**Searching over the biaxial strain in the (001) plane for a chosen minimum direct gap of MgF2 (rutile)**

At what biaxial strain in the (001) plane does MgF2 (rutile) get a minimum direct gap of 6.82 eV, within 0.01 eV? Calculations with PW91 in GPAW 26.7.0 answer that. Keep in mind that calculations could only be done for -2, -1, 0, +1 and +2 %.

Starting at 0 %, the result is 6.96 eV. Since the value is too high and a single point gives no direction, I tried +1 % next, which gives 6.89 eV. From a linear estimate through the last two runs, the target should be near +2.0 %. The closest available setting, +2 %, gives 6.82 eV. With that, the target is met within tolerance and no further runs are needed.